For HoGa3Cd2Co (P-4m2), the aim is a volume per atom of 18.9 Å³, within 0.1 Å³, and the quantity to be varied is the biaxial strain in the (001) plane. The calculations were carried out at the MACE-MPA-0 level in MACE 0.3.16. Calculations are, however, available only at -3, -1.5, 0, +1.5 and +3 %, so the answer must be drawn from these settings alone.

At 0 %, the calculation yields 19.5 Å³. Because stretching a crystal usually gives it more volume, a value that is too high indicates which side of the range to explore. The next run, at -1.5 %, yields 19.2 Å³. Taking the last two results to lie on a straight line gives an estimate of about -3.0 %, and the run is made at the nearest available setting, -3 %. It gives 18.9 Å³. The result lies within the tolerance, so no further runs are needed.